The task is to find the biaxial strain in the (010) plane at which Ga4GeO8 (C2/m) has a volume per atom of 10.74 Å³, within 0.03 Å³. The runs use PBEsol in VASP 6.6.1. Runs can be made only at -2, -1, 0, +1 and +2 %. Settings in between cannot be run.

The search begins at +1 %, with a result of 11.10 Å³. Because stretching a crystal usually gives it more volume and the current value is too high, the next setting to try is -1 %. This yields 10.80 Å³. The value moved toward the target but did not reach it. A run further on, at -2 %, gives 10.66 Å³. No setting meets the tolerance. -2 % and -1 % are neighbouring settings. The target 10.74 Å³ lies between their results, but neither result is close enough. The closer one is -1 %, with 10.80 Å³. A straight line between the two results reaches the target at about -1.4 %.